### Screening films that contain gold by minimum direct gap

We look for a crystal with a minimum direct gap of 1.263 eV, within 0.040 eV. There are 10 films that contain gold to choose from. Each candidate is calculated on its own, with PBE in the unnamed code. Earlier calculations give the mean nearest-neighbour distance of each candidate. The table lists them.

```
candidate            crystal structure                     film  mean nearest-neighbour distance (Å)
CsAuBr3(100)                    I4/mmm                    7.9 Å                                 2.74
RbAu(110)                    CsCl type                   17.8 Å                                 3.59
CoAuSe2C2(010)                      Pc                    5.6 Å                                 1.94
CsAu(110)                    CsCl type                   15.5 Å                                 3.73
AuPS4(100)                         I-4                    6.6 Å                                 2.12
K6Au6Ge3Te4Se8(010)                  –  10 Å, Te at the surface                                 2.66
K2Au2GeSe4(001)                   Fddd                   11.8 Å                                 2.66
BaAu2PbO4(010)                    C2/m                    7.6 Å                                 2.09
Au4N3F3(100)                        C2                    9.0 Å                                 1.98
AuGe2SbTe5(11-20)                 P3m1                    8.6 Å                                 2.73
```

This rule holds for films that contain gold in earlier results: if the mean nearest-neighbour distance is larger, the minimum direct gap is mostly larger too. It guides the search.

We start with Au4N3F3(100). Its minimum direct gap comes out as 0.381 eV.

This is too low. So we pick a crystal with a larger mean nearest-neighbour distance: CsAuBr3(100), with 2.74 Å. It gives 1.436 eV.

This is too high. So we pick a crystal with a smaller mean nearest-neighbour distance: K6Au6Ge3Te4Se8(010), with 2.66 Å. It gives 1.342 eV.

The result is too high. Next comes a crystal with a smaller mean nearest-neighbour distance. We take AuPS4(100) (2.12 Å) and get 1.284 eV.

So this crystal is the one we wanted. We stop.